Using PBE in VASP, I searched for the strain along [1-100] under uniaxial stress that brings the density of Ti2CN (R-3m) to 5.03 g/cm³, within 0.01 g/cm³. The settings are limited to 0, +1.5, +3 and +4.5 %, so any run has to use one of them.

My first run was at +4.5 %. It gave 4.98 g/cm³. At this point the result was too low. It is known that stretching a crystal usually lowers its density, and that told me which side to search on. The next setting was +1.5 %, with a result of 5.07 g/cm³. Drawing a straight line through the last two results, I expected the target near +2.8 %. The closest setting I could use was +3 %, which gave 5.03 g/cm³. Since this lies within the tolerance, no further runs were needed. The search took three runs in total.